# Matching a target band gap within a set of crystals of four elements

Among 10 crystals of four elements, we look for one whose band gap comes to 0.96 eV, with a tolerance of 0.07 eV. We compute the band gap candidate by candidate, using PBE in SIESTA. Before these calculations, we relax the crystal structures with r2SCAN. The following table gives the mean atomic mass for each candidate, which is known before the search.

| candidate | structure | mean atomic mass (u) |
|---|---|---|
| Hf2Ta2NbC5 | Imm2 | 87.2 |
| Mg2ScNbO6 | P4/mmm | 28.2 |
| Al5InSb5As | Cm | 77.8 |
| KScHf2O6 | Amm2 | 53.7 |
| GaInBiAs | R3m | 117.1 |
| SrNb2PbO6 | P4/mmm | 57.7 |
| AlInB2N4 | Pm | 27.4 |
| ZrHfSn2O6 | P4mm | 60.3 |
| YGa2BN4 | P3m1 | 36.9 |
| TaNb5As3P3 | Cm | 80.3 |

The choice follows a trend from earlier results. In crystals of four elements, the band gap is mostly smaller when the mean atomic mass is higher.

The search opens with SrNb2PbO6, which gives 0.00 eV. This is below the target, so we pick a crystal with a lower mean atomic mass next: Mg2ScNbO6, with a mean atomic mass of 28.2 u. It gives 0.98 eV. This matches 0.96 eV within the tolerance, so the search ends here after two runs.